**Finding the biaxial strain in the (0001) plane at which MnFeTe2 (P-3m1) reaches a target density**

At which biaxial strain in the (0001) plane does the density of MnFeTe2 (P-3m1) reach 8.08 g/cm³, within 0.01 g/cm³? We answer this with PBEsol calculations in VASP 6.6.1. The settings you can choose from are -1, -0.5, 0, +0.5 and +1 %, and nothing in between can be run.

Starting at 0 %, we obtain 8.13 g/cm³. At this point the result is too high, and stretching a crystal usually lowers its density. The search therefore continues with +1 %, which yields 8.03 g/cm³. The linear estimate from the last two runs is about +0.50 %. Of the available settings, +0.5 % is nearest. It gives 8.08 g/cm³. The result is within the tolerance, and the search is finished after three runs.

The table gives the complete set of runs described above, from first to last.

```
strain (%)  density (g/cm³)
0                      8.13
1                      8.03
0.5                    8.08
```